### Tuning the volume per atom of Bi (Pm-3m) through the pressure

The aim of this part of the work was to locate the pressure for which the volume per atom of Bi (Pm-3m) equals 34.62 Å³ within a tolerance of 0.10 Å³. The calculations were carried out with PBE in SIESTA 5.4.2. Since runs are possible only at 0, 1, 2 and 3 GPa, the answer is restricted to these values.

The search started from 0 GPa, which gives a value of 35.39 Å³. It is known that pressure lowers the volume per atom. As the current result was too high, this pointed to 1 GPa as the next setting, and the run there gave 34.67 Å³. This value lies within the tolerance, so the search was complete after two runs.